We seek the share of Co replaced by Ru at which AlCo (CsCl type) has a lattice parameter a of 2.864 Å. A deviation of 0.002 Å is accepted. The lattice parameter a is calculated with PBE, using Quantum ESPRESSO. The choice of setting is limited. A run can be made at 0, 6.25, 12.5 and 25 % only.

The search starts at 25 %, which gives 2.897 Å. The value from the first run is too high. That run used the outermost setting, so nothing lies further in that direction. We therefore turn to 12.5 %, and obtain 2.876 Å. The last two runs define a straight line. It meets the target at roughly 5.4 %. The closest setting available is 6.25 %, with a result of 2.864 Å. The result is close enough to 2.864 Å. The search is complete after three runs.